## Biaxial strain in the (0001) plane as a control parameter for the Fermi velocity of TaNbCN (R3m)

The question addressed here is the biaxial strain in the (0001) plane needed for the Fermi velocity of TaNbCN (R3m) to reach 8.005 ×10⁵ m/s within 0.020 ×10⁵ m/s. It is answered by PBEsol calculations run in SIESTA 5.4.2. Calculations are available only at -1, 0, +1 and +2 %.

Beginning at 0 %, the calculation returns 7.946 ×10⁵ m/s. A value below the target after one run leaves the direction open, so the next run is placed at −1 %. The result is 8.010 ×10⁵ m/s. The value falls within the tolerance, which ends the search after two runs. Interpolation between the runs places the exact value of 8.005 ×10⁵ m/s at about −0.92 %.